Searching over strain along the line at right angles to a shortest lattice vector under uniaxial stress for a target minimum direct gap in WMoS4 (single layer)

I looked for the strain along the line at right angles to a shortest lattice vector under uniaxial stress at which WMoS4 (single layer) has a minimum direct gap of 1.75 eV, allowing 0.01 eV either way, and used TPSS in VASP for every run. I took the crystal structures as relaxed with PBEsol and did not relax them again. Runs can be done at 0, +1, +2 and +3 % and at no other setting.

The first run, at 0 %, gave 1.84 eV. My first run used a setting at one end of the available range, and its value was already too high. That left only the settings on one side, so I ran +1 % next, which gave 1.80 eV. Drawing a straight line through the last two results, I expected the target near +2.2 %. The closest setting I could use was +2 %, which gave 1.75 eV. Since this lies within the tolerance, no further runs were needed. The search took three runs in total.